We look for the pressure that brings the mean nearest-neighbour distance of Ti4CrN5 (R-3m) to 2.0908 Å (tolerance 0.0010 Å), using PBE in VASP 6.6.1. Runs are possible only at 0, 3, 6 and 12 GPa.

At 0 GPa, the first result is 2.1065 Å. With the value too high, the search turns to 6 GPa, because pressure usually brings the atoms closer together. The run gives 2.0913 Å. This lies within the tolerance, so the search ends after two runs.